The task is to find, among 11 films with (11-20) faces, one with an electron affinity of 4.2 eV ± 0.1 eV. Candidates are calculated one after another with LDA in VASP. Structural relaxation was not part of these runs. It had been done before, with PBEsol. The band gap of each candidate is known from earlier calculations and is listed in the table below.

```
candidate         crystal structure             film  band gap (eV)
AlP(11-20)                 wurtzite            3.9 Å           2.12
VAlC2(11-20)                    R3m            6.5 Å           0.53
AgInTe2(11-20)                 P3m1            4.6 Å           1.60
ScAlN2(11-20)                  P3m1           10.0 Å           2.21
MgZnSe2(11-20)                 P3m1            8.2 Å           2.30
Ge(11-20)                  P6_3/mmc  4.0 Å, H-capped           2.61
AlGaO3(11-20)                   R-3            7.3 Å           2.29
SrCdF4(11-20)                  R-3m            5.9 Å           3.78
Si2GeSn(11-20)                 P3m1  4.0 Å, H-capped           2.42
ScAl2InN4(11-20)               P3m1            8.3 Å           1.40
CuH(11-20)                 wurtzite            7.1 Å           0.75
```

Earlier results for films with (11-20) faces show that those with a larger band gap mostly have a smaller electron affinity. This guides the choice of the next candidate.

1. Starting with ScAl2InN4(11-20), the calculated electron affinity is 3.7 eV.
2. The result lies below the target, which points to a smaller band gap. The next candidate is CuH(11-20), with 0.75 eV, and it gives 4.0 eV.
3. The value is too low, so the search turns to a smaller band gap: VAlC2(11-20), at 0.53 eV, gives 4.2 eV.

That is within the tolerance, so this is the crystal the search was meant to find.